# Screening crystals that contain thallium for a given formation energy

Here we search 12 crystals that contain thallium for a formation energy of −0.5675 eV/atom, allowing 0.1000 eV/atom. The calculations use SevenNet-0 in SevenNet and treat one candidate at a time. For reference, we list the mean nearest-neighbour distance of each candidate. These values come from earlier calculations.

| candidate | structure | mean nearest-neighbour distance (Å) |
|---|---|---|
| ScAlTl2F8 | I4/mmm | 2.0743 |
| Ba4TlCdSn2 | R-3m | 3.6941 |
| CsTlBr3 | cubic perovskite | 3.1815 |
| GaTlSe2 | I4/mcm | 2.6702 |
| K2InTlSe2O2 | Pmm2 | 2.4222 |
| Li6Tl5Cd | P3m1 | 2.9747 |
| TlH2F | P4/mmm | 2.0252 |
| TlP | CsCl type | 3.0702 |
| Tl2Au | I4/mcm | 3.0722 |
| Tl2PBr | P4/mmm | 3.2075 |
| YTlAgAuO4 | P3m1 | 2.1290 |
| TiTl2F6 | P-3m1 | 2.1444 |

The choice is guided by what earlier results show for crystals that contain thallium. Within this group, a larger mean nearest-neighbour distance mostly comes with a higher formation energy.

For Li6Tl5Cd, the first crystal we calculate, the formation energy is −0.2059 eV/atom. Since the value is too high, the next candidate should have a smaller mean nearest-neighbour distance. We take GaTlSe2, with 2.6702 Å, which gives −0.5785 eV/atom. With this, the target of −0.5675 eV/atom is met, and the search among the crystals ends.